For NiCuRu (Imm2), the pressure is varied until the lattice parameter b reaches 3.5682 Å within 0.0030 Å. Each run is a PBEsol calculation in GPAW 26.7.0. Results are available for 0, 2.5, 5, 7.5 and 10 GPa, and nowhere in between.

A first calculation at 5 GPa yields 3.5866 Å. The value so far is too high. Since pressure usually shortens the lattice parameters, the next run uses 7.5 GPa, which gives 3.5732 Å.

The change went the right way and fell short, so the search continues to 10 GPa, where the result is 3.5604 Å. Although the target of 3.5682 Å lies between the results for 7.5 GPa and 10 GPa, no available setting reaches it within the tolerance. These two settings are neighbours. The closest result belongs to 7.5 GPa, at 3.5732 Å, and interpolating linearly gives about 8.5 GPa for the target.